### AuSn (NiAs type): adjusting biaxial strain in the (11-20) plane to reach a given volume per atom

I ask at which biaxial strain in the (11-20) plane the volume per atom of AuSn (NiAs type) reaches 23.645 Å³, within 0.030 Å³, and answer it with PW91 calculations in VASP. The available settings are limited to -1.6, -0.8, 0, +0.8 and +1.6 %. No other settings can be run.

I start at 0 % and obtain 23.934 Å³.

With the value too high at this point, I use the fact that stretching a crystal usually gives it more volume. Accordingly I run −1.6 % next, which gives 23.633 Å³.

This run settles the question. The setting −1.6 % gives 23.633 Å³.